Share of N replaced by As needed for the target volume per atom of GaN (wurtzite)

Goal: the share of N replaced by As at which the volume per atom of GaN (wurtzite) reaches 16.190 Å³, within 0.600 Å³. Calculations with MACE-MPA-0+D3(BJ) in MACE answer this. The available settings are limited to 0, 33.3, 50, 83.3 and 100 %.

The first run, at 83.3 %, gives 20.531 Å³. The value is too high, but a single run cannot tell which way to move. At 33.3 % we get 14.430 Å³. A linear estimate from the last two runs puts the target near 48 %. We run at 50 %, the closest available setting, and get 16.275 Å³. The result meets the target of 16.190 Å³ within tolerance, and the search is complete.

Summary of all runs so far, in the order they were made:

```
share replaced (%),volume per atom (Å³)
83.3,20.531
33.3,14.430
50,16.275
```